**A target transverse speed of sound among crystals of space group P3m1**

The task is to find which of 9 crystals of space group P3m1 has a transverse speed of sound of 2.17 km/s, within 0.07 km/s. The transverse speed of sound is calculated with SevenNet-l3i5 in SevenNet, one candidate at a time. The table below lists the volume per atom of each candidate, as known from earlier calculations.

```
candidate	volume per atom (Å³)
SiGe2Sn3	28.79
NbSi7C8	10.92
MgZn2Se3	24.78
AlIn3N4	14.69
HfMoCN	11.29
Al3AsP2	21.59
TiNbC	13.81
Sr4Li4Al3Sn	28.33
Zn5CoO6	12.41
```

In earlier results for crystals of space group P3m1, the crystals whose volume per atom is larger mostly have a transverse speed of sound that is lower. This trend guides the choice.

The first candidate is NbSi7C8, whose transverse speed of sound comes out as 5.27 km/s.

Too high. Following the rule of thumb, we choose SiGe2Sn3, whose volume per atom of 28.79 Å³ is larger, and find 1.80 km/s.

A straight line through the last two results puts the target at a volume per atom of about 26.88 Å³. Of the remaining candidates, Sr4Li4Al3Sn comes nearest, at 28.33 Å³, and it gives 2.14 km/s.

Since the result is within the tolerance, the search has found its crystal.